**Locating a wanted substitution energy among point defects in crystals that contain aluminium**

I ask which of 16 point defects in crystals that contain aluminium has a substitution energy of 3.17 eV, within 0.30 eV, and calculate the substitution energy for one candidate at a time with r2SCAN in the unnamed plane-wave code. From earlier calculations, the candidates have the distances to the site's neighbours shown here.

\begin{tabular}{lrrr}
\hline
candidate & crystal structure & defect & mean distance to neighbours (Å) \\
\hline
AlAu4 & R-3m & In-doped, cell of 35 atoms & 2.9389 \\
AlGaO3 & R3c & Ge-doped, cell of 40 atoms & 2.0402 \\
Al3Co & P4/mmm & Mn-doped, cell of 32 atoms & 2.5920 \\
Sc2AlInO6 & R3 & Si-doped, cell of 40 atoms & 1.8315 \\
AlGa2N3 & R3 & Ge-doped, cell of 48 atoms & 1.9096 \\
Sc2AlGaO6 & R3 & Zn-doped, cell of 40 atoms & 2.0751 \\
Al2O3 & R3m & Pb-doped, cell of 35 atoms & 2.2853 \\
AlGa5P3N3 & P3m1 & C-doped, cell of 48 atoms & 2.0217 \\
MgAl2Cu & Cmcm & Li-doped, cell of 48 atoms & 2.9708 \\
TiAl2O5 & Cmcm & Se-doped, cell of 48 atoms & 2.3596 \\
Al6GaP7 & Cm & Hg-doped, cell of 42 atoms & 2.5209 \\
AlP & NiAs type & Ge-doped, cell of 48 atoms & 2.5945 \\
NbAlRu2 & Heusler & Si-doped, cell of 32 atoms & 2.6364 \\
AlCuSiSe4 & Ama2 & Mg-doped, cell of 42 atoms & 2.5415 \\
Mg2Al3GaO8 & R-3m & Co-doped, cell of 28 atoms & 1.9375 \\
Al & fcc & Ge-doped, cell of 36 atoms & 2.8413 \\
\hline
\end{tabular}

For point defects in crystals that contain aluminium, earlier results show that a lower substitution energy mostly comes with a larger distance to the site's neighbours. This guides my choice among the candidates.

Beginning with In-doped AlAu4, I get 0.91 eV.

To bring the value up I take Ge-doped AlP, whose distance to the site's neighbours of 2.5945 Å is smaller. It yields 1.87 eV.

A straight line through the last two results puts the target at a distance to the site's neighbours of about 2.1281 Å. Of the candidates left, Zn-doped Sc2AlGaO6 comes nearest with 2.0751 Å, and it gives 3.16 eV.

With this result the crystal matches the target, and I stop.